### Choosing the biaxial strain in the (0001) plane for a target band gap in RbAuC2N2 (R-3)

This section looks for the biaxial strain in the (0001) plane that brings the band gap of RbAuC2N2 (R-3) to 3.42 eV within 0.01 eV. Each run is a PBE calculation in VASP. The available settings are -1.6, -0.8, 0, +0.8 and +1.6 %. Nothing in between can be computed.

Starting at 0 %, we obtain 3.37 eV. Since the value is too low and one run gives no direction, we try -0.8 % next, which gives 3.32 eV. The linear estimate from the last two runs is about +0.80 %. At +0.8 %, the nearest available setting, we get 3.42 eV. The result lies within the tolerance, which completes the search.

The following table gives each run mentioned so far, in the order in which it was made.

```
strain (%)  band gap (eV)
0                    3.37
-0.8                 3.32
0.8                  3.42
```